Step by step: reaching a chosen minimum direct gap in ZrSnPb2O6 (I4/m) by changing the pressure

We want to find the pressure at which ZrSnPb2O6 (I4/m) has a minimum direct gap of 2.28 eV, allowing 0.01 eV either way. Each run is a calculation with PBEsol in GPAW. Runs are available at 0, 4, 8 and 16 GPa and at no other settings.

The first run, at 4 GPa, gives 2.30 eV. Since the value is too high and one run gives no direction, we probe at 0 GPa. This gives 2.31 eV. Since the value moved away from the target, we switch direction and run at 8 GPa, which gives 2.28 eV. That is within the tolerance, and no further runs are needed.